The task is to find the pressure at which the volume per atom of BaHg (CsCl type) reaches 32.870 Å³, within 0.090 Å³. This is answered by calculations with PBEsol in Quantum ESPRESSO. Runs are possible at 0, 0.5, 1 and 1.5 GPa, and at no intermediate or other setting.

The search begins at 1 GPa, where the result is 33.109 Å³. The current value is too high. It is known that pressure lowers the volume per atom, so the search continues with 1.5 GPa, which yields 32.647 Å³. No available setting meets the target of 32.870 Å³. The neighbouring settings 1 GPa and 1.5 GPa bracket it, yet both results fall outside the tolerance. The nearest is 1.5 GPa, at 32.647 Å³, and linear interpolation between the two places the target at about 1.26 GPa.